Solving for the biaxial strain in the (001) plane at which WO3 (P2_1/c) reaches a target band gap

We seek the biaxial strain in the (001) plane at which WO3 (P2_1/c) has a band gap of 1.388 eV, within 0.008 eV. The calculations use r2SCAN in Quantum ESPRESSO. The crystal structures were relaxed beforehand with PBEsol. The available settings are -1, 0, +1 and +2 %. No others can be used.

The search begins at +2 %. This gives 1.299 eV.

An extreme setting was tried first. The value there is too low. Only one direction is left open. Setting 0 % is run next. It yields 1.432 eV.

The linear estimate from the last two runs is about +0.7 %. We run the nearest setting, +1 %. The result is 1.387 eV.

This is close enough. The search is complete after three runs.